A target transverse speed of sound among crystals of four elements

Which of 12 crystals of four elements has a transverse speed of sound of 3.596 km/s, within 0.100 km/s? The transverse speed of sound is calculated with MACE-MPA-0 in MACE, one candidate at a time. The following table shows the mean nearest-neighbour distance of each candidate. These values come from earlier calculations.

| candidate | mean nearest-neighbour distance (Å) |
|---|---|
| K2TaAsO6 (Fm-3m) | 2.0743 |
| MgHf4Al6Au (C2/m) | 2.7924 |
| Mn2Hg2SeS3 (R3m) | 2.4829 |
| Mg2MoSiO7 (Cm) | 1.7787 |
| CoNiPtRu (Pmmm) | 2.6051 |
| MgZnHg2Te4 (Pmm2) | 2.7995 |
| Sr2LaTaAs4 (C2/m) | 2.8365 |
| TiTa2NbN4 (P2/m) | 2.1649 |
| TiCr2WC2 (P4mm) | 1.9729 |
| Zr2AuIrSn2 (R3m) | 2.7341 |
| Zr2HfNbO8 (P2/m) | 2.1871 |
| Cd2Ag3BiO6 (C2/m) | 2.1527 |

The choice of candidates draws on a trend seen in crystals of four elements. There, a larger mean nearest-neighbour distance mostly goes with a lower transverse speed of sound.

Starting with Mn2Hg2SeS3, we get 1.442 km/s.

The result falls short. We turn to a crystal with a smaller mean nearest-neighbour distance: Mg2MoSiO7, at 1.7787 Å. Its result is 3.782 km/s.

This is above the target. A candidate with a larger mean nearest-neighbour distance should help, and TiCr2WC2 has one, at 1.9729 Å. Its result is 3.953 km/s.

Against expectation, the result for TiCr2WC2 drifts away from the target. So the mean nearest-neighbour distance is only part of the picture. The search carries on. We are above the target, and a crystal with a larger mean nearest-neighbour distance comes next: K2TaAsO6, at 2.0743 Å. Its result is 4.513 km/s.

The result for K2TaAsO6 moved away from the target, against the rule of thumb. So the mean nearest-neighbour distance is not all that counts. The search goes on. To bring the value down, Zr2HfNbO8 is chosen for its larger mean nearest-neighbour distance (2.1871 Å). Result: 3.595 km/s.

It lies within the tolerance, so this is the crystal that was sought. The search took five runs.